**Strain along [0001] under uniaxial stress and the mean nearest-neighbour distance of AlGa2In3N6 (P31m)**

The task is to find the strain along [0001] under uniaxial stress that brings the mean nearest-neighbour distance of AlGa2In3N6 (P31m) to 1.9624 Å. A deviation of up to 0.0010 Å is accepted. We use PBEsol in VASP. We can compute results at -3, -1.5, 0, +1.5 and +3 %, and at no other setting.

We start at 0 %. The result is 1.9682 Å. The value so far is too high. It is known that stretching a crystal usually moves its atoms apart. The next run therefore used -3 % and gave 1.9569 Å. By a linear estimate from the last two runs, the target lies near -1.5 %. The closest setting is -1.5 %. Its result is 1.9620 Å. This matches the target within the tolerance, so the search ends after three runs.